# Matching a desired elastic constant C12 within crystals of space group P3m1 that contain nitrogen

From a pool of 8 crystals of space group P3m1 that contain nitrogen, one candidate at a time is calculated with PBEsol in CP2K 2026.2, with the goal of finding an elastic constant C12 of 102.2 GPa to within 5.0 GPa.

The candidates are listed below together with their formation energy, as obtained in earlier calculations.

| candidate | formation energy (eV/atom) |
|---|---|
| CdGeSbN | 0.28 |
| ZnSnN2 | 0.10 |
| HfCdN2 | -1.00 |
| WMoN2 | -0.34 |
| RuWN2 | -0.04 |
| CdGeBiN | 0.37 |
| AlWN2 | -0.77 |
| YInN2 | -0.84 |

For crystals of space group P3m1 that contain nitrogen, earlier data suggest that the elastic constant C12 is mostly lower where the formation energy is higher, which is used to direct the search.

1. We begin with CdGeSbN, for which the elastic constant C12 is 47.8 GPa.
2. With the value too low, a lower formation energy is sought, and WMoN2 (-0.34 eV/atom) is selected. It returns 210.6 GPa.
3. A linear estimate from the last two results suggests that the target corresponds to a formation energy near 0.07 eV/atom. The nearest remaining candidate is ZnSnN2, with 0.10 eV/atom, which yields 99.7 GPa.

As this matches the target within the tolerance, the crystal sought has been found and the search terminates.